# Searching among crystals that contain antimony for a crystal with a target minimum direct gap

This experiment searches 15 crystals that contain antimony for a minimum direct gap of 3.2 eV, allowing 0.2 eV either way. Each candidate is calculated separately with mBJ, using VASP. All calculations start from structures that were relaxed earlier with PBEsol. As a guide, the mean atomic mass of each candidate, already known, is listed in the following table.

```
candidate,structure,mean atomic mass (u)
Al2GaIn2Sb5,Imm2,96.21
KSbO3,R-3,41.77
OsSbSe,P2_1/c,130.32
GaInSb2,P-4m2,107.02
InAlSb2,R3m,96.33
GaAlSb2,R3m,85.06
ScCdSbS4,I-4,58.20
GaCdSbS4,I-4,61.73
Al3InSb4,Amm2,85.35
Al5GaSb4P2,Cm,62.80
GaInSbAs,Pmm2,95.31
LiSbO3,R-3,35.34
Li2BiSbO6,R3,44.06
SbO2,C2/c,51.25
Ta3SbO10,Pmm2,58.90
```

For crystals that contain antimony, earlier results suggest that the mean atomic mass and the minimum direct gap mostly move in opposite directions. Candidates with a higher mean atomic mass are therefore expected to have a smaller minimum direct gap.

We start with Al3InSb4. Its minimum direct gap comes out as 1.4 eV. Because the last result falls short of the target, SbO2 is taken next for its lower mean atomic mass of 51.25 u. Its result is 3.0 eV. This crystal is the one that was looked for, so the search ends here.